Selecting from crystals of space group R3 by minimum direct gap

One candidate at a time, the minimum direct gap is calculated with WC in FLEUR MaX-R8.1 until one of 12 crystals of space group R3 gives 2.686 eV within 0.100 eV. The structures used here were first relaxed with PBEsol. The mean atomic mass is already known for each candidate:

| candidate | mean atomic mass (u) |
|---|---|
| Al2GaInO6 | 33.45 |
| AlGaIn2O6 | 42.23 |
| ScIn3O6 | 48.54 |
| MgCdSn2O6 | 47.01 |
| ZnCdSn2O6 | 51.12 |
| ScGaIn2O6 | 44.03 |
| Ru4Si3Ge | 70.15 |
| HfZn2SnO6 | 52.40 |
| ZnCdGe2O6 | 41.90 |
| ScAl3O6 | 22.19 |
| AlGa2InO6 | 37.72 |
| Al3GaO6 | 24.67 |

For crystals of space group R3, mean atomic mass and minimum direct gap have mostly moved in opposite directions in earlier results: a higher mean atomic mass, a smaller minimum direct gap. Candidates are picked accordingly.

Starting with Al2GaInO6, the minimum direct gap comes out as 3.369 eV.

A higher mean atomic mass should lower the result. Candidate ZnCdGe2O6 (41.90 u) gives 2.035 eV.

A linear estimate through the last two points gives a mean atomic mass of about 37.78 u. Candidate AlGa2InO6 (37.72 u) is nearest and gives 2.700 eV.

This crystal meets the target within tolerance, found after three runs. End of search.